Among 8 crystals that contain lithium, which one has a maximum zone-centre phonon frequency without LO shift close to 339.12 cm⁻¹? We accept anything within 30.00 cm⁻¹. Each run is a PBE+D3(BJ) calculation in VASP 6.6.1. From earlier calculations, we already know the mean nearest-neighbour distance of each candidate. Here they are.

```json
[
  {"candidate": "LiBSe2", "structure": "R3m", "mean nearest-neighbour distance (Å)": 2.09},
  {"candidate": "LiInBr4", "structure": "Cmmm", "mean nearest-neighbour distance (Å)": 2.67},
  {"candidate": "LiCl", "structure": "rock salt", "mean nearest-neighbour distance (Å)": 2.52},
  {"candidate": "LiCuBr2", "structure": "P-4m2", "mean nearest-neighbour distance (Å)": 2.48},
  {"candidate": "LiS2ClO2", "structure": "Imm2", "mean nearest-neighbour distance (Å)": 1.75},
  {"candidate": "Li2AuBi", "structure": "F-43m", "mean nearest-neighbour distance (Å)": 2.89},
  {"candidate": "LiH2N", "structure": "Pccn", "mean nearest-neighbour distance (Å)": 1.29},
  {"candidate": "LiBiBr4", "structure": "C2/m", "mean nearest-neighbour distance (Å)": 2.78}
]
```

For crystals that contain lithium, a larger mean nearest-neighbour distance mostly goes with a lower maximum zone-centre phonon frequency without LO shift. That is what earlier results show. So it guides which candidate we pick.

The search begins with LiBiBr4. Its maximum zone-centre phonon frequency without LO shift is 245.53 cm⁻¹. The value is below the target. Next comes a crystal with a smaller mean nearest-neighbour distance: LiInBr4, at 2.67 Å. Its result is 293.15 cm⁻¹. A linear estimate from the last two points says the mean nearest-neighbour distance should be about 2.56 Å. The closest remaining candidate is LiCl, with 2.52 Å. Its result is 214.90 cm⁻¹. The rule of thumb fails for LiCl. Its result is further from the target. The mean nearest-neighbour distance is only part of the picture. We fell short. So we pick LiCuBr2, which has a smaller mean nearest-neighbour distance of 2.48 Å. The result is 341.16 cm⁻¹. That is close enough to the target. This crystal is the one, and it took four runs to find.